The minimum direct gap of Ge2Sb2Te5 (P-3m1) should come to 0.279 eV, within 0.007 eV. The question is which biaxial strain in the (0001) plane achieves this, and rVV10 calculations in the unnamed code settle it. Runs were possible at a fixed set of values, namely -1.2, 0, +1.2 and +2.4 %.

The first run, at −1.2 %, gives 0.412 eV. The first result, from an end of the range, was too high. All remaining settings lie on one side of it. The next choice is 0 %. That run returns 0.370 eV. A straight line through the last two runs reaches the target at about +2.6 %. The nearest available setting is +2.4 %, which gives 0.280 eV. That is within the tolerance, so the search ends here.